# Solution: choosing the pressure that gives Li2Se (antifluorite) its wanted volume per atom

Using PET-OMAD-S in UPET, runs at several settings of pressure are made until the volume per atom of Li2Se (antifluorite) lies within 0.10 Å³ of 16.24 Å³. The setting must be one of 0, 1.5, 3 and 6 GPa, as no other runs are possible.

The first run, at 1.5 GPa, gives 16.81 Å³.

Here the value is too high. It is known that pressure lowers the volume per atom, so 3 GPa is chosen next. The run gives 16.21 Å³.

Here the result meets the target of 16.24 Å³ within the tolerance, and the search is finished.

Exactly 16.24 Å³ would lie near 2.93 GPa, interpolated between the runs.